I want the biaxial strain in the (001) plane at which Cu3AsS4 (Pmn2_1) has a volume per atom of 18.493 Å³, to within 0.040 Å³. The runs are PBE calculations in VASP. My calculations are restricted to -1.6, -0.8, 0, +0.8 and +1.6 %, so the answer has to come from those runs.

I start at +0.8 %, which gives 18.932 Å³. The value so far is too high. Since stretching a crystal usually gives it more volume, I moved to 0 %, which gives 18.712 Å³. Taking the last two points as a straight line puts the target at roughly -0.80 %, so I go to -0.8 %, the nearest setting. It gives 18.497 Å³. Done: -0.8 % gives 18.497 Å³, close enough to 18.493 Å³. Total: three runs.

For reference, here are all the runs, in the order I ran them.

\begin{tabular}{lr}
\hline
strain (\%) & volume per atom (Å³) \\
\hline
0.8 & 18.932 \\
0 & 18.712 \\
-0.8 & 18.497 \\
\hline
\end{tabular}